Calculations with PBEsol in GPAW, one candidate at a time, are to find which of 11 films with (110) faces that contain arsenic has an electron affinity of 4.09 eV within 0.03 eV.

The table below lists the mean nearest-neighbour distance of every candidate, taken from earlier calculations.

| candidate | crystal structure | film | mean nearest-neighbour distance (Å) |
|---|---|---|---|
| Al7As5P2(110) | – | 14 Å, P at the surface | 2.41 |
| InAs(110) | zinc blende | 17.2 Å | 2.62 |
| In5Sb2As3(110) | – | 11 Å, Sb at the surface | 2.64 |
| CdGeAs2(110) | I-42d | 4.2 Å | 2.42 |
| MgGeAs2(110) | I-42d | 10.6 Å | 2.45 |
| CaYAsS(110) | P4/mmm | 11.4 Å | 2.82 |
| AgAsPI(110) | Pmm2 | 5.5 Å | 2.41 |
| Al5As2P3(110) | – | 10 Å, As at the surface | 2.36 |
| GaAs(110) | zinc blende | 10.0 Å | 2.45 |
| GaAlAs2(110) | Pmn2_1 | 3.6 Å | 2.44 |
| YAsO4(110) | I4_1/amd | 7.5 Å | 1.81 |

Earlier results for films with (110) faces that contain arsenic show that those with a larger mean nearest-neighbour distance mostly have a smaller electron affinity. The choice of candidate follows this rule. The search starts with YAsO4(110), which gives 4.13 eV. Too high. Moving to a larger mean nearest-neighbour distance, the next candidate is Al5As2P3(110) (2.36 Å), which gives 4.73 eV. The rule of thumb fails for Al5As2P3(110), whose result moved away from the target, so more than the mean nearest-neighbour distance is at work. The search goes on. Since the result is too high, CaYAsS(110) is taken next, with its larger mean nearest-neighbour distance of 2.82 Å. It gives 3.73 eV. A straight line through the two latest results suggests a mean nearest-neighbour distance near 2.65 Å. The remaining crystal closest to it is In5Sb2As3(110) (2.64 Å), with a result of 4.10 eV. This is the crystal in question, and no further candidates need be examined.